Ti2SiGe (Pmmm): adjusting pressure to reach a required lattice parameter a

Problem: determine the pressure that gives Ti2SiGe (Pmmm) a lattice parameter a of 3.602 Å ± 0.005 Å. Method: PBE, as run in VASP. Runs can be carried out at 0, 5, 10 and 15 GPa, and at no other setting.

A first calculation at 5 GPa gives 3.630 Å. So far the value is too high. It is known that pressure usually shortens the lattice parameters. The search therefore moves to 10 GPa, with the result 3.599 Å. The target is reached within the tolerance after two runs, and the search ends here. If the runs are interpolated, the setting that gives exactly 3.602 Å is about 9.52 GPa.